Among 14 crystals of space group P2_1/c, the task is to find one with a Debye temperature of 535.2 K, within 20.0 K. The Debye temperature is calculated with PET-OMat-S in UPET 0.3.1, one candidate at a time.

Earlier calculations give the volume per atom of each candidate, as listed below.

```
candidate   volume per atom (Å³)
TiCo2NiSi2                 12.19
TaIrO4                     11.64
CoAgAs4                    17.99
BaPbS2                     31.86
HfVO4                      11.49
Al2AuPt                    16.84
ZnCuS4                     17.17
CoPdGe2                    14.84
CoAuTe4                    24.36
CrSe2O6                    15.27
Mn2AsP                     13.10
TaFeO4                     11.52
MnRhS4                     14.32
CrCoTe4                    22.24
```

The selection is guided by a trend seen in earlier results for crystals of space group P2_1/c: a larger volume per atom mostly comes with a lower Debye temperature. The search begins with CrCoTe4. Its Debye temperature is 314.2 K. That is too low. A candidate with a smaller volume per atom is needed, so Mn2AsP (13.10 Å³) comes next and gives 521.8 K. This crystal meets the requirement, and the search ends here.